At which strain along [11-20] under uniaxial stress does InP (wurtzite) reach a mean nearest-neighbour distance of 2.5500 Å, within 0.0008 Å? Runs with r2SCAN in the unnamed code answer this. Only -2.4, -1.6, -0.8 and 0 % are open for calculation.

Starting at 0 %: 2.5557 Å. As stretching a crystal usually moves its atoms apart, a value that is too high calls for a step toward -0.8 %. That run gives 2.5504 Å. Close enough to the target of 2.5500 Å. Search finished.